The question is at which share of Sn replaced by Zr the lattice parameter a of SnO2 (C2/m) reaches 13.051 Å, to within 0.020 Å. We answer it by calculation with HSE06 in the unnamed plane-wave code. The calculations are limited to a fixed set of settings, namely 0, 25, 50, 75 and 100 %, and no values in between are available.

A first run at 50 % yields 13.091 Å. That is too high, and from one run we cannot tell which way to go. So we try 75 % as well, which gives 13.156 Å. A straight line through the last two runs reaches the target at about 35 %. The nearest available setting is 25 %, and it gives 13.015 Å. Here the search ends without a match. The settings 25 % and 50 % are neighbours, and the target of 13.051 Å falls between their results, but neither result lies within the tolerance. The closer of the two is 25 %, at 13.015 Å. A straight line between the two results would reach the target at about 37 %.